# Tuning the volume per atom of Si6GeSn (Amm2) by varying the strain along [010] under uniaxial stress

To find the strain along [010] under uniaxial stress at which Si6GeSn (Amm2) has a volume per atom of 22.048 Å³ (within 0.020 Å³), I ran r2SCAN calculations in VASP 6.6.1. We can run the calculations at -1.6, -0.8, 0, +0.8 and +1.6 % and at no other setting.

A first calculation at +0.8 % returns 22.148 Å³.

So far the value is too high. The next setting follows from the fact that stretching a crystal usually gives it more volume, which points to 0 %. Its result is 22.044 Å³. That result is within the tolerance of the target, which ends the search.